**Finding the biaxial strain in the (100) plane that gives SrCuO2 (P4/mmm) a set volume per atom**

The volume per atom of SrCuO2 (P4/mmm) depends on the biaxial strain in the (100) plane. We look for the setting that gives 12.17 Å³, within 0.03 Å³. Each run uses LDA in VASP. Only a fixed set of settings is available: -3.6, -2.4, -1.2 and 0 %.

Run one uses −1.2 % and yields 12.36 Å³. Our current result is too high. Because stretching a crystal usually gives it more volume, we choose −2.4 % next. That run gives 12.16 Å³. The result is within the tolerance, so no further run is needed. Interpolation between the runs puts exactly 12.17 Å³ at about −2.34 %.